Here is the question. Which of these 9 crystals that contain carbon has a volume per atom of 12.05 Å³, within 0.30 Å³? We calculate the volume per atom one candidate at a time, with r2SCAN in the unnamed plane-wave code. For each candidate, the mean atomic mass is already known. Here it is:

```json
[
  {"candidate": "YbC", "structure": "zinc blende", "mean atomic mass (u)": 92.53},
  {"candidate": "ZrC", "structure": "CsCl type", "mean atomic mass (u)": 51.62},
  {"candidate": "CdP2C", "structure": "P-4m2", "mean atomic mass (u)": 46.59},
  {"candidate": "Cr2AlC", "structure": "P6_3/mmc", "mean atomic mass (u)": 35.75},
  {"candidate": "WC2", "structure": "I4/mmm", "mean atomic mass (u)": 69.29},
  {"candidate": "GeC2N4", "structure": "Pm", "mean atomic mass (u)": 21.81},
  {"candidate": "NbC", "structure": "rock salt", "mean atomic mass (u)": 52.46},
  {"candidate": "La2FeCo2C", "structure": "Immm", "mean atomic mass (u)": 77.26},
  {"candidate": "RbCdCO3F", "structure": "P-6m2", "mean atomic mass (u)": 39.55}
]
```

Earlier results give us a hint for crystals that contain carbon. Those with a higher mean atomic mass mostly have a larger volume per atom as well. We let this guide the choice. We start with WC2. The result is 9.19 Å³. Too low. We move to YbC, whose mean atomic mass is higher at 92.53 u. That gives 19.60 Å³. Use the last two results for a linear estimate. It gives a mean atomic mass near 75.67 u. The best match left is La2FeCo2C, at 77.26 u, which gives 17.88 Å³. Look at the window first. By our rule and the results, the mean atomic mass we want sits between 69.29 u and 77.26 u. Now look at what is left to try. Nothing untried lands between those two values. The nearest result came from WC2, with 9.19 Å³.